# Screening crystals of space group P-3m1 for a given value of maximum zone-centre phonon frequency without LO shift

This section searches 11 crystals of space group P-3m1 for one whose maximum zone-centre phonon frequency without LO shift is 619 cm⁻¹, within 20 cm⁻¹. Each candidate is calculated in turn with PBEsol in the unnamed code. The mean atomic mass of each candidate is already known and is listed below.

| candidate | mean atomic mass (u) |
|---|---|
| HgPb2SeS2 | 126 |
| Ca2MgO3 | 25 |
| BaSr2Hf3O9 | 66 |
| BaSr2Ti3O9 | 40 |
| InAg | 111 |
| Ba3ZrSn2O9 | 59 |
| BaSr2Zr3O9 | 49 |
| NbMoN2 | 54 |
| CaCu2Sb2 | 82 |
| Zr2SiN3 | 42 |
| Pd3Si2 | 75 |

Since earlier results for crystals of space group P-3m1 show that those with a higher mean atomic mass mostly have a lower maximum zone-centre phonon frequency without LO shift, the mean atomic mass of each candidate offered a guide to where its maximum zone-centre phonon frequency without LO shift would lie.

The first candidate is HgPb2SeS2, and its maximum zone-centre phonon frequency without LO shift comes out as 221 cm⁻¹. The result is too low. Turning to a lower mean atomic mass, the next candidate is CaCu2Sb2 (82 u), which gives 208 cm⁻¹. For CaCu2Sb2, the value moved away from the target. The mean atomic mass is evidently not the only factor, and the search continues. With the value too low, a candidate with a lower mean atomic mass follows. BaSr2Ti3O9, whose mean atomic mass is 40 u, gives 796 cm⁻¹. The last two results, joined by a straight line, point to a mean atomic mass of about 53 u. Running NbMoN2 (54 u), the nearest remaining, gives 611 cm⁻¹. With this, the search has found the crystal it was looking for after four runs.